For AgBiO2 (P4mm), which pressure brings the lattice parameter a to 4.013 Å? We accept a result within 0.001 Å. Calculations are done with PET-OMAD-S, using UPET. Runs are possible only at 0, 1.5, 3, 4.5 and 6 GPa.

The search begins at 0 GPa, where the value is 4.039 Å. The value so far is too high. Since pressure usually shortens the lattice parameters, the next setting is 3 GPa. It gives 4.023 Å. The last two runs define a straight line. It meets the target at roughly 4.9 GPa. At 4.5 GPa, the nearest setting, we get 4.017 Å. The linear estimate from the last two runs is about 5.5 GPa. We take 6 GPa, the closest available setting. The result is 4.013 Å. This is within the tolerance. The search ends after four runs.